We look for the strain along [11-20] under uniaxial stress that brings the band gap of TiGeO4 (P-3m1) to 2.89 eV, allowing a deviation of 0.01 eV. Each run uses PBEsol in SIESTA 5.4.2. The available settings are 0, +0.75, +1.5 and +2.25 %, and no other values can be run.

Starting at +2.25 %, we obtain 2.68 eV. Next comes +0.75 %, which gives 2.83 eV. It is chosen because the first run, made at the extreme setting, gave a value that was too low, so only settings on the opposite side are left to try. From a straight line through the two latest points, the target should be near +0.15 %. At 0 %, the nearest possible setting, we get 2.89 eV. The search is therefore complete after three runs, with the result within the tolerance.